Search among crystals of space group Cm for a set band gap

The search covers 12 crystals of space group Cm, and ends when a candidate with a band gap of 0.928 eV, within 0.040 eV, is found. Each LDA calculation is done in GPAW 26.7.0 with local orbitals. Before these calculations, the structures had been relaxed using r2SCAN+D3(BJ). Known values of mean atomic mass for the candidates are as follows.

```json
[
  {"candidate": "GaIn3Se3S", "mean atomic mass (u)": 85.4},
  {"candidate": "MoSeS", "mean atomic mass (u)": 69.0},
  {"candidate": "Ga2SeS", "mean atomic mass (u)": 62.6},
  {"candidate": "WMoTe2S2", "mean atomic mass (u)": 99.9},
  {"candidate": "ZrHfSe3S", "mean atomic mass (u)": 89.8},
  {"candidate": "WMoSe4", "mean atomic mass (u)": 99.3},
  {"candidate": "Al2SeS", "mean atomic mass (u)": 41.2},
  {"candidate": "In2SeS", "mean atomic mass (u)": 85.2},
  {"candidate": "ZrTiSn3Se10", "mean atomic mass (u)": 85.7},
  {"candidate": "Bi2As4Te8Se", "mean atomic mass (u)": 121.2},
  {"candidate": "Bi2Sb4Te8Se", "mean atomic mass (u)": 133.7},
  {"candidate": "Be2Br3Cl", "mean atomic mass (u)": 48.9}
]
```

In earlier results for crystals of space group Cm, those with a higher mean atomic mass have mostly had a smaller band gap. This trend, which holds for crystals of space group Cm, is used to guide the choice.

First, Bi2As4Te8Se is calculated: 0.352 eV.

As the result is too low, the search moves to a lower mean atomic mass, choosing WMoTe2S2 (99.9 u). This gives 0.838 eV.

A straight line through the last two results puts the target at a mean atomic mass of about 96.0 u. Of the candidates left, WMoSe4 comes nearest (99.3 u), and it gives 0.903 eV.

This crystal is therefore the one that was looked for, and no further candidates need checking.